# Searching sulfur-doped crystals for a specified substitution energy

The aim is to identify, among 12 sulfur-doped crystals, a crystal whose substitution energy is -1.078 eV within 0.200 eV. Candidates are calculated sequentially with r2SCAN, using the unnamed plane-wave code. Values of distance to the site's neighbours for the candidates, as obtained in earlier calculations, are collected below.

| candidate | crystal structure | defect | mean distance to neighbours (Å) |
|---|---|---|---|
| NbGaO4 | C2/m | S-doped, cell of 36 atoms | 2.2527 |
| Ge3As4 | P31c | S-doped, cell of 28 atoms | 2.4385 |
| In8As5N3 | I-4m2 | S-doped, cell of 32 atoms | 2.5969 |
| Ba2MgP2 | Ibam | S-doped, cell of 30 atoms | 2.6191 |
| Ti6C5N | C2/m | S-doped, cell of 36 atoms | 2.3265 |
| ScAlN2 | C2/m | S-doped, cell of 48 atoms | 2.3638 |
| ScTaC2 | R-3m | S-doped, cell of 28 atoms | 2.4526 |
| IrO2 | P4_2/mnm | S-doped, cell of 24 atoms | 2.1155 |
| WMoN2 | P3m1 | S-doped, cell of 32 atoms | 2.3056 |
| BaCu4As2 | R-3m | S-doped, cell of 28 atoms | 2.6878 |
| BaTiO3 | Amm2 | S-doped, cell of 40 atoms | 2.3312 |
| CuBSe2 | I-42d | S-doped, cell of 32 atoms | 1.9596 |

For sulfur-doped crystals, earlier results indicate that the substitution energy is mostly lower where the distance to the site's neighbours is larger. This trend is used to select the next candidate.

For the first candidate, S-doped In8As5N3, the substitution energy comes out as -1.418 eV.

Since the value falls short of the target, the search moves to a smaller distance to the site's neighbours and takes S-doped ScTaC2 (2.4526 Å). Its result is -1.103 eV.

This meets the target within the tolerance, and the crystal sought is thus identified.